This section records a search among 13 crystals of 5 elements for one with a longitudinal speed of sound of 5.53 km/s, with a tolerance of 0.10 km/s. Candidates are calculated one after another with MACE-MPA-0 using MACE 0.3.16.

For each candidate, the volume per atom is already known from previous calculations and is tabulated below.

| candidate | structure | volume per atom (Å³) |
|---|---|---|
| ReWMo2As4P4 | P1 | 15.69 |
| SrLi8MgB4O12 | P2/m | 10.25 |
| VCoNiRuSi8 | Cm | 14.09 |
| Ti4Ni2PdPtSi4 | Pm | 14.12 |
| TiTa2NbV2C4 | Pm | 11.89 |
| Y2Re4Si2BC | C2/m | 16.00 |
| ZnCd3Te2SeS | Pmm2 | 30.50 |
| Mg2ZnHgTe3Se | Aem2 | 32.22 |
| Sc3AlGaInN6 | Cm | 10.94 |
| BaSrZrSnO6 | P4/nmm | 14.70 |
| Ba2ZrHfAg4O8 | P-1 | 18.73 |
| Al8In2SbAs4P5 | Cm | 23.48 |
| RbLiTaNbO6 | R3m | 13.49 |

Among crystals of 5 elements, a larger volume per atom has mostly gone with a lower longitudinal speed of sound in earlier results, and the choice of candidates is guided by this.

The search starts with Mg2ZnHgTe3Se, which gives 3.39 km/s. That falls short, so the next candidate is Ba2ZrHfAg4O8, with a smaller volume per atom of 18.73 Å³. The calculation gives 4.36 km/s. The value is too low. A crystal with a smaller volume per atom is taken next, TiTa2NbV2C4 (11.89 Å³), and gives 6.63 km/s. The last two results, taken on a straight line, point to a volume per atom of about 15.20 Å³. Of those still untried, ReWMo2As4P4 (15.69 Å³) lies closest, and it gives 5.59 km/s. The search ends with ReWMo2As4P4, whose value of 5.59 km/s meets the target of 5.53 km/s.